For NbBi (I4_1md), the biaxial strain in the (001) plane giving a density of 10.958 g/cm³, within 0.020 g/cm³, is located through PET-MAD-S 1.6 calculations in UPET 0.3.1. The available settings are limited to -1.6, -0.8, 0, +0.8 and +1.6 %. No other values can be run.

Run 1 is at 0 %: 10.873 g/cm³. The current value is too low, and stretching a crystal usually lowers its density. The search therefore moves to -0.8 %. The result there is 10.958 g/cm³. The result lies within the tolerance, and no further runs are needed.